Sought here is a crystal among 14 crystals of space group C2/m with a density of 9.021 g/cm³, within 0.400 g/cm³. Values come from r2SCAN in VASP, one candidate at a time. Known values of mean atomic mass for the candidates are as follows.

| candidate | mean atomic mass (u) |
|---|---|
| Zr5CN4 | 52 |
| Sc5InN6 | 35 |
| Al4CuRh | 46 |
| Ti3O5 | 28 |
| Ni2Pt2W | 138 |
| Hg4Te2SeS | 146 |
| Co2As2O7 | 35 |
| HfTi2TaO8 | 49 |
| TiSn3Te2Se2S4 | 79 |
| Hf2TaWC4 | 96 |
| Hg4SeS3 | 122 |
| Cr5Te8 | 99 |
| Au2As2P | 115 |
| NaLiCO3 | 15 |

Among crystals of space group C2/m, earlier results show that a higher mean atomic mass mostly goes with a higher density, and the choice follows this.

First up: TiSn3Te2Se2S4, with a density of 4.952 g/cm³.

Below target, so the search moves to a higher mean atomic mass: Hg4SeS3 at 122 u gives 9.292 g/cm³.

This is the crystal that was looked for. It meets 9.021 g/cm³, and the search needed two runs.